Setting the strain along [111] under uniaxial stress to reach a target volume per atom in BeS (zinc blende)

The aim was a volume per atom of 13.940 Å³ for BeS (zinc blende), within 0.010 Å³, by varying the strain along [111] under uniaxial stress. Calculations used LDA in VASP. Only 0, +0.8, +1.6 and +2.4 % are available as settings for the runs.

The first run, at 0 %, gives 13.864 Å³. The current result is too low. Because stretching a crystal usually gives it more volume, the search moved to +0.8 %, which gave 13.938 Å³. This lies within the tolerance, which ends the search after two runs.